This section asks which shear strain between [010] and [100] gives TaNbV2O10 (Pm) a mean nearest-neighbour distance of 1.7998 Å, within 0.0004 Å. Each run is a SevenNet-0 calculation in SevenNet. Runs are only possible at the following settings: 0, +1.12, +2.25 and +3.38 %.

The first run, at 0 %, gives 1.8066 Å. Next came +2.25 %, which gave 1.8000 Å. It was chosen because the first run, made at the outermost setting, had produced a value that was too high, leaving only the settings on one side. With the result inside the tolerance around the target of 1.7998 Å, the search is complete.